This search targets a density of states near the Fermi level of 0.70 states/eV per atom (within 0.02 states/eV per atom) among 10 crystals that contain nitrogen. I calculate candidates one by one with WC in PySCF 2.15.1. The geometries come from an earlier relaxation with r2SCAN, not from the method used for the properties. For guidance, the table below gives the known mean atomic mass of each candidate.

\begin{tabular}{lrr}
\hline
candidate & structure & mean atomic mass (u) \\
\hline
WN & WC type & 98.92 \\
Ga3AsN2 & P3m1 & 52.02 \\
WN & wurtzite & 98.92 \\
VCrWN3 & P3m1 & 54.80 \\
Ga2PN & P3m1 & 46.11 \\
WN & zinc blende & 98.92 \\
WN & rock salt & 98.92 \\
Ti2N & rutile & 36.58 \\
CrRuWN3 & P3m1 & 63.15 \\
GaInN2 & P-6m2 & 53.14 \\
\hline
\end{tabular}

In earlier results for crystals that contain nitrogen, candidates with a higher mean atomic mass mostly showed a higher density of states near the Fermi level. I choose the next candidate accordingly.

A first calculation for VCrWN3 yields 0.63 states/eV per atom. Too low. A crystal with a higher mean atomic mass comes next, namely CrRuWN3 at 63.15 u, which gives 0.57 states/eV per atom. Contrary to the rule of thumb, CrRuWN3 lies further from the target, which shows that the mean atomic mass alone does not decide the outcome. With the result below the target, I move to WN (wurtzite), whose mean atomic mass of 98.92 u is higher. The calculation gives 0.69 states/eV per atom. The value agrees with 0.70 states/eV per atom within the tolerance, so this crystal is the answer to the search.